Task: find the pressure at which TiSi3C4 (P3m1) has a lattice parameter a of 3.1302 Å, within 0.0010 Å. The runs use MACE-MPA-0 in MACE. The choice of setting is limited to 0, 1.5, 3 and 4.5 GPa.

Start at 0 GPa. The result is 3.1451 Å. The result is too high. Recall that pressure usually shortens the lattice parameters. We therefore try 1.5 GPa and get 3.1376 Å.

A linear estimate from the last two runs gives about 3.0 GPa. The closest setting we can use is 3 GPa. The result is 3.1304 Å. This is within the tolerance. The search ends.